Among 11 crystals of the CsCl type, the workflow searches for one with a mean nearest-neighbour distance of 2.66 Å within 0.02 Å. The mean nearest-neighbour distance is obtained from r2SCAN+rVV10 calculations in VASP, one candidate at a time. Each candidate's mean atomic mass is already known. The table below lists these values.

| candidate | mean atomic mass (u) |
|---|---|
| LaIn | 127 |
| NbAg | 100 |
| TiCu | 56 |
| ZnCu | 64 |
| ScPt | 120 |
| TiRh | 75 |
| TiCo | 53 |
| FeNi | 57 |
| YAg | 98 |
| AgMo | 102 |
| MgAu | 111 |

Among crystals of the CsCl type, a higher mean atomic mass has mostly gone with a larger mean nearest-neighbour distance in earlier results. This trend guides the choice of candidates. The first crystal to be calculated is NbAg, and the result is 2.84 Å. To bring the value down, the next candidate should have a lower mean atomic mass. The choice is TiRh, at 75 u, which gives 2.67 Å. The search is complete after two runs, because this crystal matches the target within the tolerance.